The question is which of 11 crystals that contain indium has a volume per atom of 34.4 Å³, within 0.6 Å³. The volume per atom is calculated for one candidate at a time with r2SCAN in VASP.

Each candidate comes with a known mean atomic mass, listed here.

```
candidate             mean atomic mass (u)
In2Sb (antifluorite)                 117.1
InAs (rock salt)                      94.9
GaIn (zinc blende)                    92.3
InAg3 (Cu3Au type)                   109.6
InB3As4 (Amm2)                        55.9
Al3InN4 (Pmm2)                        31.5
InAs (wurtzite)                       94.9
InSb (P6_3/mmc)                      118.3
In4SbAs3 (Pm)                        100.7
InP (P6_3/mmc)                        72.9
InAs (P6_3/mmc)                       94.9
```

The choice of candidates is guided by earlier results for crystals that contain indium, in which a higher mean atomic mass has mostly gone together with a larger volume per atom.

InAs (P6_3/mmc) was calculated first and gives a volume per atom of 27.6 Å³.

The result is too low, so a crystal whose mean atomic mass is higher comes next. That is In2Sb (117.1 u), which gives 33.5 Å³.

That is too low, so the next candidate should have a mean atomic mass that is higher: InSb, with 118.3 u. It gives 34.0 Å³.

This is the one we were after, which ends the search after three runs.